### Finding a crystal with a given degree of spin polarisation near the Fermi level among crystals that contain lead

The search runs over 8 crystals that contain lead. The target degree of spin polarisation near the Fermi level is 14.52 %, within 3.00 %. One candidate at a time gets a TPSS calculation in VASP. The atoms were not relaxed in these runs. That step had been done before, with PBEsol. Each candidate comes with a known mean atomic mass. The table shows these values.

| candidate | structure | mean atomic mass (u) |
|---|---|---|
| Fe3RuPb4 | R3 | 137.18 |
| MnHg2Pb2 | Fmmm | 174.10 |
| TiTaPb2O6 | P4/mmm | 73.92 |
| CoPb2N2 | I4/mmm | 100.27 |
| HfRuPb2O6 | C2/m | 79.00 |
| FePb2N2 | I4/mmm | 99.65 |
| VPb2BiO6 | P4/mmm | 77.03 |
| ZrRuPb2O6 | I4mm | 70.27 |

Earlier results for crystals that contain lead show a trend. Those with a higher mean atomic mass mostly have a lower degree of spin polarisation near the Fermi level. We use this to guide the choice.

1. We calculate Fe3RuPb4 first and get 28.52 %.
2. The value is above the target. Next comes a crystal with a higher mean atomic mass: MnHg2Pb2, at 174.10 u. Its result is 14.42 %.

This meets 14.52 % within the tolerance. So the search has found its crystal.